# Target density of Ta2Nb2AsP3 (C2): determination of the strain along [100] under uniaxial stress

At which strain along [100] under uniaxial stress does the density of Ta2Nb2AsP3 (C2) reach 8.98 g/cm³, within 0.01 g/cm³? Calculations with PBE in GPAW 26.7.0 answer this. The accessible settings are limited to -2, -1, 0, +1 and +2 %.

First run: 0 %, with 9.08 g/cm³.

The current value is too high. It is known that stretching a crystal usually lowers its density, so the search moves to +2 % and obtains 8.98 g/cm³.

The result is within the tolerance, so the search stops here, after two runs.